# Adjusting biaxial strain in the (001) plane to reach a target band gap in K2NaMnF6 (I4/mmm)

To find the biaxial strain in the (001) plane that gives K2NaMnF6 (I4/mmm) a band gap of 0.77 eV (within 0.02 eV), we ran a series of PBE calculations in GPAW 26.7.0. Only the settings -2.4, -1.2, 0, +1.2 and +2.4 % can be used here, so any value in between has to be judged from these runs.

We start at 0 %. This gives 0.58 eV. That is too low, and a single run does not tell us which way to move. A second run at -1.2 % gives 0.66 eV. A straight line through the last two runs reaches the target at about -2.8 %. The nearest available setting is -2.4 %, which gives 0.76 eV. That meets the target within the tolerance, which ends the search after three runs.